One of 15 crystals of the NiAs type is to be found whose density is 12.3 g/cm³, to within 0.4 g/cm³. SevenNet-l3i5 calculations in SevenNet 0.13.0 treat one candidate at a time.

For all candidates, the mean atomic mass is already available:

```
candidate  mean atomic mass (u)
CrTe                         90
TiS                          40
NiSe                         69
GaAs                         72
PtBi                        202
IrPb                        200
BaO                          77
NiAs                         67
CuSn                         91
CuPt                        129
TaN                          97
CoAs                         67
TaAs                        128
AuSn                        158
CoCu                         61
```

Earlier results for crystals of the NiAs type show that those with a higher mean atomic mass mostly have a higher density. This guides the choice.

CuPt is calculated first and gives 15.3 g/cm³. The result is above the target. A lower mean atomic mass is needed, so CrTe (90 u) comes next and gives 6.4 g/cm³. A linear estimate puts the target at a mean atomic mass of about 116 u. TaAs, at 128 u, is the nearest remaining candidate and gives 12.1 g/cm³. This crystal meets the target 12.3 g/cm³, and the search ends.